**Finding the biaxial strain in the (0001) plane that gives Na3I2Br (P-3m1) a target volume per atom**

Target: a volume per atom of 31.176 Å³ for Na3I2Br (P-3m1), within 0.050 Å³. The setting varied is biaxial strain in the (0001) plane, and each run is carried out with PBEsol in GPAW 26.7.0. Calculations can be carried out only at 0, +1, +2 and +3 %, so any answer is restricted to these settings.

Starting at 0 % gives a value of 30.521 Å³.

Because stretching a crystal usually gives it more volume and the current value is too low, the workflow selects +1 % as the next setting. It returns 30.841 Å³.

A linear estimate from the last two results puts the target at roughly +2.0 %, so the next run is at +2 %. It gives 31.152 Å³.

The result is close enough to 31.176 Å³, and the search stops here after three runs.